The question here is which pressure brings the density of CoBiO3 (P4mm) to 9.81 g/cm³, with a tolerance of 0.04 g/cm³. The runs were done with PBEsol in VASP 6.6.1. We can run the calculations at 0, 3, 6, 9 and 12 GPa, and at no other settings.

The first run, at 0 GPa, gives 9.38 g/cm³. Because pressure raises the density, a value that is too low calls for 6 GPa next. This run gives 9.83 g/cm³. That is close enough to the target of 9.81 g/cm³, and the search stops.